# How the thickness of a film with (110) faces changes the band gap of CdTe (zinc blende)

The target is a band gap of 1.389 eV for CdTe (zinc blende). A deviation of up to 0.010 eV is acceptable. We change the thickness of a film with (110) faces and calculate with LDA in VASP 6.6.1. Only the following settings can be chosen for a run: 6.8, 9.1, 11.3 and 13.6 Å.

The first run is at 6.8 Å. It gives 1.456 eV. The first run sat at one end of the range of settings, and its result came out too high. That leaves settings on one side only. The next run, at 11.3 Å, gives 1.258 eV. The target lies between the results at 6.8 Å and 11.3 Å. So we try 9.1 Å, which lies between them. It gives 1.392 eV. This result is within the tolerance. No more runs are needed.